## Finding the biaxial strain in the (0001) plane that gives SiGe3 (P3m1) a desired minimum direct gap

The question addressed here is at which biaxial strain in the (0001) plane the minimum direct gap of SiGe3 (P3m1) reaches 0.374 eV, within 0.020 eV, and it is answered by r2SCAN calculations in GPAW. Calculations are available only at -1.5, -0.75, 0, +0.75 and +1.5 %, so the answer can be given only in terms of these settings.

The search begins at 0 %, where the calculation yields 0.487 eV. This is too high, and a single run does not show in which direction the setting should move, so a second run is made at +0.75 %, giving 0.372 eV. With this value inside the tolerance, the search is complete, having taken two runs in total.